The ionisation energy of films that contain oxygen: a screening for a specified value

Calculations with PBEsol in VASP are used to find which of 13 films that contain oxygen has an ionisation energy of 5.32 eV to within 0.10 eV, treating one candidate at a time. The mean nearest-neighbour distance of each candidate is known from earlier calculations and is listed below.

```
candidate,crystal structure,film,mean nearest-neighbour distance (Å)
Sr2ScVO6(100),I4/m,11.1 Å,1.9734
Li2GeO3(110),Cmc2_1,4.8 Å,1.7716
MnWO4(001),P2/c,10.0 Å,1.8620
InCuO2(11-20),P6_3/mmc,8.3 Å,1.8949
PbSO3(010),P2_1/m,5.3 Å,1.7054
MgZn2CdO4(010),Amm2,7.9 Å,1.9125
SiO2(110),C222_1,4.4 Å,1.6333
Ag2CO3(001),P2_1/m,4.9 Å,1.5491
Na2LiSbO4(11-20),P-6m2,3.6 Å,1.9937
HfSO(001),P2_13,5.7 Å,2.0920
CsInO2(11-20),P6_3/mmc,6.8 Å,2.2764
In2Ge2O7(110),C2/m,10.5 Å,1.8307
Al2O3(0001),R-3c,10.8 Å,1.8083
```

Among films that contain oxygen, earlier results indicate that a larger mean nearest-neighbour distance mostly goes with a lower ionisation energy. The search uses this as a guide. The first calculation concerns Li2GeO3(110). Its ionisation energy comes out at 5.95 eV. As the value is too high, a candidate with a larger mean nearest-neighbour distance is selected, namely InCuO2(11-20), with 1.8949 Å. Its result is 4.61 eV. A linear estimate through the last two points indicates a mean nearest-neighbour distance of about 1.8296 Å for the target. The remaining candidate nearest to this is In2Ge2O7(110), at 1.8307 Å, which gives 7.43 eV. From the last two results, a straight line gives a mean nearest-neighbour distance of about 1.8787 Å as the estimate for the target. The candidate closest to it among those remaining is MnWO4(001) (1.8620 Å), for which the calculation gives 5.33 eV. This lies within the tolerance, and the crystal is accordingly the one being looked for.